We determine the strain along [010] under uniaxial stress at which Nb2O5 (P2/m) attains a density of 4.63 g/cm³ to within 0.01 g/cm³, using r2SCAN in VASP. No setting other than -3, -2, -1 and 0 % can be sampled.

A first calculation at 0 % returns 4.57 g/cm³. The value obtained so far is too low. It is known that stretching a crystal usually lowers its density, so the search moves to -1 % and obtains 4.59 g/cm³.

The last two results, joined by a straight line, meet the target at roughly -3.0 %. At -3 %, the nearest setting, the calculation yields 4.66 g/cm³. A linear estimate from the last two points places the target near -2.1 %. We run the closest setting, -2 %, and obtain 4.62 g/cm³. The result is close enough to the target of 4.63 g/cm³, so no further runs are needed.